Steering the density of Hf3W4Si5 (Cm) with the biaxial strain in the (001) plane

The goal is to find the biaxial strain in the (001) plane at which the density of Hf3W4Si5 (Cm) comes to 12.062 g/cm³, give or take 0.020 g/cm³. The tool for this is PET-OMAD-S, run in UPET 0.3.1. Runs were possible at a fixed set of values, namely -1.5, -0.75, 0, +0.75 and +1.5 %.

The search begins at 0 %, which gives 11.977 g/cm³.

The value stands too low at this point. Because stretching a crystal usually lowers its density, the right move is clear. The search goes to -1.5 %. There it finds 12.180 g/cm³.

Following a straight line through the last two points leads to about -0.63 %. The nearest setting on offer is -0.75 %, and it yields 12.072 g/cm³.

That is within the tolerance, so the search ends here.